Calculations with SevenNet-0+D3(BJ) in SevenNet are used to find which of 12 crystals that contain strontium has a maximum zone-centre phonon frequency without LO shift of 320 cm⁻¹ to within 20 cm⁻¹, treating one candidate at a time. Values of mean atomic mass, already available for each candidate, are as follows.

```
candidate       structure  mean atomic mass (u)
SrLi3AlTe4          P-43m                 71.76
BaSr2MgSi2O8        P-3m1                 37.22
SrLi3GaTe4          P-43m                 76.51
SrZrAl2O6             R32                 32.88
SrIF               P4/nmm                 77.84
SrLi3InTe4          P-43m                 81.52
Sr2ZrPbO6            Amm2                 56.97
Sr2ZrTiO6            Amm2                 41.03
SrZr2Nb2Pb2O12       R-3m                 55.91
SrMgZrHfO6           Pmm2                 47.76
SrHfAl2O6            Imm2                 41.61
SrCaZr2O6            Cmmm                 40.61
```

Earlier results for crystals that contain strontium show that those with a higher mean atomic mass mostly have a lower maximum zone-centre phonon frequency without LO shift. This guides the choice of candidates.

The first candidate is Sr2ZrPbO6, with a calculated maximum zone-centre phonon frequency without LO shift of 731 cm⁻¹. As the value is too high, a candidate with a higher mean atomic mass is selected, namely SrLi3InTe4, with 81.52 u. Its result is 330 cm⁻¹. This lies within the tolerance, and the crystal is accordingly the one being looked for.